Using Quantum ESPRESSO 7.5 with LDA, I determine which of 12 single layers has an ionisation energy of 5.932 eV, to within 0.040 eV, by calculating one candidate after another. I took the crystal structures from a previous relaxation with r2SCAN. From earlier calculations I already have the band gap for every candidate:

```
candidate  band gap (eV)
B2SbN               0.17
NbS2Br2             1.57
PtSnS4              1.12
SiP                 1.72
W2MoS6              1.64
PtSnSe4             0.74
InSe                1.34
YTe2I2              1.05
NbS2Cl2             1.64
NbS2I2              1.45
TiS3                0.17
AlTe                1.38
```

Earlier results for single layers show that those with a larger band gap mostly have a higher ionisation energy. I use this to guide the choice of the next candidate. For the first candidate, AlTe, the result is 5.025 eV. Too low. The next candidate has a larger band gap: SiP (1.72 eV). The result is 5.959 eV. This is the crystal sought. The search is complete.